# Volume per atom of ZnSnO2 (P4mm) as a function of pressure

Target: volume per atom of ZnSnO2 (P4mm) equal to 14.823 Å³ (tolerance 0.080 Å³). Varied: pressure. Method: PBE+D3(BJ), the unnamed code. The permitted settings are 0, 1, 2 and 4 GPa. No other values can be requested.

The search starts at 1 GPa, which gives 15.213 Å³. Value so far: too high. Physically, pressure lowers the volume per atom. The search therefore moves to 2 GPa, with the result 14.809 Å³.

This is within the tolerance, and the search ends. An exact value of 14.823 Å³ corresponds, by interpolation, to about 1.97 GPa.